To find which of 9 crystals of three elements has a mean nearest-neighbour distance of 2.33 Å within 0.02 Å, candidates are calculated singly with PBEsol in SIESTA 5.4.2. Below, each candidate is listed with its known mean atomic mass.

```
candidate  structure  mean atomic mass (u)
Al6CuRu2        C2/m                    48
Al3Cu2Ag        P2/m                    53
W2MoSe9         Cmmm                    98
Cs2TiF6        P-3m1                    48
LiFeP         P4/nmm                    31
GaIn3P4         Pmmm                    67
ZnGeN2           R3m                    42
Na2MgF4       I4/mmm                    21
Na3YF6         Fm-3m                    27
```

For crystals of three elements, earlier results link the mean atomic mass to the mean nearest-neighbour distance: where the mean atomic mass is higher, the mean nearest-neighbour distance is mostly larger. The choice of candidates follows this. The search starts with Al3Cu2Ag, which gives 2.62 Å. Since the value is above the target, LiFeP is chosen for its lower mean atomic mass of 31 u. Its result is 2.33 Å. The search ends with this crystal, which meets the target of 2.33 Å after two runs.